### TiB2 (P6/mmm): setting the Drude plasma energy by biaxial strain in the (0001) plane

The task is to find the biaxial strain in the (0001) plane at which the Drude plasma energy of TiB2 (P6/mmm) reaches 3.39 eV, within 0.03 eV. We answer this with PBE calculations in VASP. The available settings are -1, 0, +1 and +2 %. Nothing in between can be computed.

We start at 0 % and get 3.60 eV. Since the value is too high and one run gives no direction, we try +2 % next, which gives 3.21 eV. Fitting a straight line to the last two points gives about +1.1 %. The closest setting we can use is +1 %, with a result of 3.38 eV. The result lies within the tolerance, which completes the search.